To identify the biaxial strain in the (001) plane giving a minimum direct gap of 0.567 eV (tolerance 0.009 eV) for PbTe (rock salt), we performed PBEsol calculations in PySCF at several settings. Runs are available at -1.5, 0, +1.5 and +3 % and at no other settings.

The initial setting of 0 % results in 0.479 eV. Since the first value is below the target and its dependence on the setting is not yet known, a second run at +3 % was made. The result is 0.568 eV.

This meets the target within the tolerance, and the search is therefore complete. Exactly 0.567 eV would be expected near +2.97 %, as estimated by interpolation between the runs.